**Search over biaxial strain in the (0001) plane for a target volume per atom of AlAuAsI (R3m)**

The volume per atom of AlAuAsI (R3m) was to be brought to 27.29 Å³, within 0.05 Å³, by choice of the biaxial strain in the (0001) plane. The runs used PET-MAD-S 1.6 in UPET 0.3.1. Only the settings -0.8, 0, +0.8 and +1.6 % were available for the runs.

A first run at 0 % gave 27.62 Å³. The next setting, -0.8 %, was chosen on the side indicated by the fact that stretching a crystal usually gives it more volume, as the value so far was too high. It gave 27.30 Å³. The value lay within the tolerance, which ended the search.